Dependence of the density of NbReMo2S8 (P3m1) on biaxial strain in the (0001) plane

The aim is to find the biaxial strain in the (0001) plane for which NbReMo2S8 (P3m1) has a density of 5.417 g/cm³, to within 0.030 g/cm³. Calculations with rev-vdW-DF2, carried out in VASP, serve this purpose. Only the settings -3, -1.5, 0, +1.5 and +3 % are accessible to calculation.

An initial calculation at +3 % yields 5.296 g/cm³.
The result so far is too low. The relation that stretching a crystal usually lowers its density determines the side on which the search continues, and the calculation at +1.5 % yields 5.431 g/cm³.
With this result the target of 5.417 g/cm³ is met within the tolerance, and the search is complete.